The strain normal to the plane of HfNb3O8 (R-3m) depends on the biaxial strain in the (0001) plane. Using r2SCAN in the unnamed code, we search for the setting that brings it to −2.257 %, within 0.300 %. Each run must use one of the following settings: -2, -1, +1 and +2 %.

A first calculation is made at −2 %. The result is 3.834 %.

Because the current value is too high and a crystal that is stretched in a plane usually gets thinner across it, the setting is moved accordingly. The run at −1 % gives 1.685 %.

The last two runs suggest, by a linear estimate, a setting of about +0.8 %. The closest one available is +1 %, and it yields −1.633 %.

The direction is correct, yet the step was too small. We proceed to +2 % and obtain −2.936 %.

No available setting meets the tolerance. The target of −2.257 % falls between the results for the neighbouring settings +1 % and +2 %, and the closest result is that of +1 %, namely −1.633 %. Linear interpolation between the two places the target at about +1.5 %.

The runs described in this section are listed below in chronological order.

```
strain (%)  normal strain (%)
−2                      3.834
−1                      1.685
1                      −1.633
2                      −2.936
```